Here, 12 crystals that contain aluminium are candidates, and the task is to find one whose mean nearest-neighbour distance is 2.55 Å, within 0.04 Å. Mean nearest-neighbour distance is calculated for each in turn with revPBE in Quantum ESPRESSO 7.5.

Below, the known mean atomic mass is given for each candidate.

| candidate | structure | mean atomic mass (u) |
|---|---|---|
| YAl2N3 | P3m1 | 30.82 |
| Al2Ga | I4/mmm | 41.23 |
| CdAl2O4 | spinel | 32.91 |
| Al2GaInO6 | R3 | 33.45 |
| GaAlN2 | P3m1 | 31.18 |
| AlCu | R-3m | 45.26 |
| NbAlC | P4/nmm | 43.97 |
| Ca2TaAlO6 | P4/mmm | 38.41 |
| LuMn4Al8 | I4/mmm | 46.97 |
| ScAl5N6 | R32 | 21.99 |
| La2AlPtPb2 | Imm2 | 152.38 |
| ScMn4Al8 | I4/mmm | 36.97 |

Earlier results for crystals that contain aluminium show that those with a higher mean atomic mass mostly have a larger mean nearest-neighbour distance, and this guides the choice.

For the first candidate, CdAl2O4, the result is 2.00 Å.

Since the result is too low, LuMn4Al8 is chosen for its higher mean atomic mass (46.97 u). It gives 2.58 Å.

That value lies within the tolerance, and the search among crystals ends here after two runs.